Searching crystals with the rock-salt structure for a chosen lattice parameter a

In this example, the question is which of 16 crystals with the rock-salt structure has a lattice parameter a of 3.9746 Å, within 0.0900 Å. We calculate the lattice parameter a for one candidate at a time, using PBE+D3(BJ) in VASP.

To guide the choice, the table below gives the known mean atomic mass for every candidate.

```
candidate  mean atomic mass (u)
InAs                      94.87
ZrN                       52.62
NaF                       20.99
BiSe                     143.98
MgO                       20.15
AlCl                      31.22
NaH                       12.00
YAs                       81.91
SiC                       20.05
TmS                      100.50
InP                       72.90
FeO                       35.92
WGe                      128.24
ZrC                       51.62
CsH                       66.96
PbTe                     167.40
```

Here a trend helps: among crystals with the rock-salt structure, a higher mean atomic mass mostly goes with a larger lattice parameter a, according to earlier results. This guides which candidate to try next.

The first candidate is AlCl, and its lattice parameter a comes out as 6.2064 Å.

Because the result is too high, we choose SiC, whose mean atomic mass of 20.05 u is lower. Its result is 4.0171 Å.

That value is close enough to the target of 3.9746 Å, and this crystal is the one the search was after. It took two runs.